Among 11 crystals that contain zinc, we looked for a mean nearest-neighbour distance of 1.960 Å, within 0.030 Å. The mean nearest-neighbour distance was computed with MACE-MPA-0 in MACE 0.3.16 for one candidate at a time. The table lists the mean atomic mass of each candidate, which was already known.

| candidate | mean atomic mass (u) |
|---|---|
| Sc2ZnSi (P4/mmm) | 46 |
| Zn5CdO6 (P3m1) | 45 |
| ZnCdGe2O6 (R3) | 42 |
| Zn4TeS3 (P3m1) | 61 |
| Zn2CdHg2Te5 (Imm2) | 128 |
| CdZnS2 (P-4m2) | 60 |
| MgZn3Se3S (Pm) | 61 |
| ZnSiPb (P6_3/mmc) | 100 |
| Mn2ZnSe4 (spinel) | 70 |
| KLaZnH6 (P3m1) | 28 |
| Mg3Zn4CdTe8 (Pm) | 92 |

For crystals that contain zinc, earlier results show that the mean nearest-neighbour distance is mostly larger where the mean atomic mass is higher. The search made use of this.

The first calculation, for Zn4TeS3, gives 2.384 Å. The result exceeds the target. KLaZnH6, with its lower mean atomic mass of 28 u, gives 1.989 Å. The result lies within the tolerance. This crystal is the one sought for a target of 1.960 Å, found after two runs.